Out of 15 crystals of space group R-3m, one is sought whose longitudinal speed of sound equals 4.942 km/s within 0.200 km/s. The longitudinal speed of sound is computed candidate by candidate with PET-OMat-S in UPET.

For each candidate the mean atomic mass is known in advance, as listed below.

```
candidate   mean atomic mass (u)
Cu4Pt                       89.9
GeSn4Te5                   118.5
LiTiS2                      29.7
ZrAlC2                      35.6
ScTlSe2                    101.8
VMn4Cr2W                    69.8
Sc4C3                       30.8
Al4NiRhRu2                  59.0
Ca2PCl                      36.6
Co4RuSi10                   41.2
GaIn4Sb4As                 109.1
FeNi4S8                     42.1
SrZrN2                      51.7
Ta2Nb2WP5                   88.6
Zr2Nb2MoC5                  52.4
```

Among crystals of space group R-3m, a higher mean atomic mass mostly goes with a smaller value of the longitudinal speed of sound, according to earlier results. The search uses this relation.

The search starts with FeNi4S8, which gives 4.714 km/s. Since the result is too low, a candidate with a lower mean atomic mass is chosen. Ca2PCl has a mean atomic mass of 36.6 u and gives 5.072 km/s. This is the crystal that was looked for. No further candidate needs to be examined.